At which strain along [010] under uniaxial stress does the mean nearest-neighbour distance of BaNi2GeAs (C2/m) attain 2.5327 Å, within a tolerance of 0.0006 Å? This question is addressed by SevenNet-0 calculations in SevenNet. Runs could be performed exclusively at -2, -1, 0, +1 and +2 %, and no intermediate settings were considered.

An initial calculation at +2 % yields 2.5429 Å. The value obtained so far is too high. Since stretching a crystal usually moves its atoms apart, the next run used +1 %, which gave 2.5397 Å. A linear estimate from the last two runs gives about −1.2 %. The nearest setting that can be used is −1 %, yielding 2.5331 Å. The result agrees with the target of 2.5327 Å within the tolerance, which concludes the search.